Using GPAW with HSE06@PBE, 13 films that contain hydrogen are screened one at a time for an ionisation energy of 4.8 eV, within 0.2 eV. Prior to the calculations, each structure was relaxed with r2SCAN. From earlier calculations, the band gap of each candidate is:

| candidate | crystal structure | film | band gap (eV) |
|---|---|---|---|
| Li4HN(110) | I4_1/a | 6.8 Å | 2.7 |
| NaHO(010) | P2_1/m | 11.8 Å | 4.3 |
| Si2Ge2H(0001) | – | 13 Å, H-capped, H at the surface | 1.3 |
| NaH(001) | rock salt | 11.9 Å | 4.1 |
| SrGaSiH(11-20) | P3m1 | 8.4 Å | 1.1 |
| CdHClO(11-20) | P6_3mc | 5.5 Å | 4.4 |
| Na2PtH6(110) | Fm-3m | 5.1 Å | 5.1 |
| Cs3HF2(001) | Immm | 6.4 Å | 3.6 |
| LiHC2O2(010) | P-1 | 9.4 Å | 4.5 |
| CaH2(010) | Pnma | 5.3 Å | 4.3 |
| SrH2(001) | Pnma | 7.2 Å | 4.1 |
| AgHF2(11-20) | R-3m | 3.7 Å | 4.5 |
| Li2HCl(11-20) | R-3m | 8.3 Å | 4.6 |

Among films that contain hydrogen, a larger band gap has mostly gone with a higher ionisation energy in earlier results, and the search uses this as a guide. Run 1: Li2HCl(11-20), with 6.0 eV. That is too high, so a crystal with a smaller band gap is next: Cs3HF2(001), with a band gap of 3.6 eV. It gives 4.3 eV. With the result too low, the search moves to NaH(001), whose band gap is 4.1 eV, a larger value. It yields 4.9 eV. This is the crystal the search was looking for, so it ends here.